### Screening crystals with the cubic perovskite structure by refractive index

Which of 13 crystals with the cubic perovskite structure has a refractive index of 2.71, within 0.05? To find out, I calculated the refractive index with PBE in VASP for one candidate after another. For reference, this table shows the minimum direct gap of each candidate from earlier calculations.

<table>
<tr><th>candidate</th><th>minimum direct gap (eV)</th></tr>
<tr><td>PbZrO3</td><td>2.4</td></tr>
<tr><td>CsHgF3</td><td>2.4</td></tr>
<tr><td>RbMgF3</td><td>7.1</td></tr>
<tr><td>NaMgF3</td><td>6.4</td></tr>
<tr><td>SrHfO3</td><td>4.1</td></tr>
<tr><td>CsCaF3</td><td>6.9</td></tr>
<tr><td>KTaO3</td><td>2.7</td></tr>
<tr><td>LaAlO3</td><td>3.6</td></tr>
<tr><td>CaSnO3</td><td>2.3</td></tr>
<tr><td>MgAgF3</td><td>2.7</td></tr>
<tr><td>CsCdF3</td><td>4.1</td></tr>
<tr><td>HfSnO3</td><td>1.8</td></tr>
<tr><td>LiTaO3</td><td>3.1</td></tr>
</table>

In my earlier results for crystals with the cubic perovskite structure, those with a larger minimum direct gap mostly have a lower refractive index. I used this to guide the choice, but only within crystals with the cubic perovskite structure. First I calculated SrHfO3 and got 2.09. The result was below the target, so the next run was HfSnO3, with its smaller minimum direct gap of 1.8 eV. It gave 2.72. With this result within the tolerance, the search is over after two runs, and this is the crystal I was after.